Setting the change in volume per atom of GeSiC2 (P-6m2) by adjusting the pressure

Here the goal is a change in volume per atom of -9.737 % for GeSiC2 (P-6m2), within 0.500 %, and the setting to vary is pressure. All runs use rev-vdW-DF2 in Quantum ESPRESSO. The available runs are at 2, 4, 6 and 8 GPa, and computing at any other setting was not possible.

A first run at 8 GPa yields -15.064 %. With the first run at the end of the range already too low, the search could only move one way. Running 4 GPa gave -9.745 %. That matches -9.737 % within tolerance, so the search is done.